I searched for the thickness of a film with (10-10) faces at which the density of states near the Fermi level of ZrRuP (P-62m) is 0.815 states/eV per atom, give or take 0.010 states/eV per atom, using PBE in CP2K. The crystal structures were relaxed with PBEsol before these calculations. Runs are possible at 5.6, 11.1, 16.7 and 22.2 Å and at no setting in between.

Starting at 16.7 Å, the calculation gave 0.650 states/eV per atom. It came out too low. To find out which way to go, I ran 22.2 Å as well and got 0.628 states/eV per atom.

The step moved away from the target, so the next run was at 5.6 Å, on the other side, giving 0.820 states/eV per atom. This lands close enough to the target of 0.815 states/eV per atom, and the search ended after three runs.